This section looks for an effective electron mass of 0.301 mₑ among 16 crystals of space group R3m, with a tolerance of 0.020 mₑ. Calculations use r2SCAN in VASP 6.6.1 and are done one by one. Relaxation of the structures was done earlier with PBEsol, not with the method used here.

The following table gives the minimum direct gap of every candidate. The values come from earlier calculations.

<table>
<tr><th>candidate</th><th>minimum direct gap (eV)</th></tr>
<tr><td>ScZnInO4</td><td>2.38</td></tr>
<tr><td>GaIn3P4</td><td>0.94</td></tr>
<tr><td>ScAl2InN4</td><td>2.90</td></tr>
<tr><td>ScBiO3</td><td>3.83</td></tr>
<tr><td>InBN2</td><td>1.14</td></tr>
<tr><td>Na2Li2SeO</td><td>2.32</td></tr>
<tr><td>CdPbTeSe</td><td>1.19</td></tr>
<tr><td>Zn2Ga2CdO6</td><td>0.70</td></tr>
<tr><td>AlBSbAs</td><td>1.45</td></tr>
<tr><td>Hf2NiPtSn2</td><td>1.31</td></tr>
<tr><td>Ga3BP4</td><td>1.00</td></tr>
<tr><td>YZnGaO4</td><td>3.00</td></tr>
<tr><td>Y2Sc2GaN5</td><td>1.53</td></tr>
<tr><td>ZnSe</td><td>1.95</td></tr>
<tr><td>LiSbSO</td><td>2.26</td></tr>
<tr><td>AlIn4Sb5</td><td>0.41</td></tr>
</table>

Earlier data on crystals of space group R3m show a trend. A larger minimum direct gap mostly comes with a larger effective electron mass. The first candidate is InBN2. Its effective electron mass comes out at 0.196 mₑ. The value is below the target, so we pick a larger minimum direct gap. Y2Sc2GaN5 has 1.53 eV and gives 0.314 mₑ. This meets the target of 0.301 mₑ. The search ends here.